The aim was to find the biaxial strain in the (100) plane that brings the volume per atom of MnFeNiPt (Pmmm) to 12.287 Å³, within 0.020 Å³. The calculations used PBEsol in VASP 6.6.1. Runs can be performed at -1, 0, +1 and +2 %, and at no other setting.

The initial run at 0 % resulted in 12.081 Å³. So far the result is too low. It is known that stretching a crystal usually gives it more volume. The search therefore moves to +1 %. There the value is 12.186 Å³. Drawing a straight line through the last two results gives about +2.0 % for the target. The closest setting available, +2 %, gave 12.287 Å³. This meets the tolerance. In total, the search required three runs.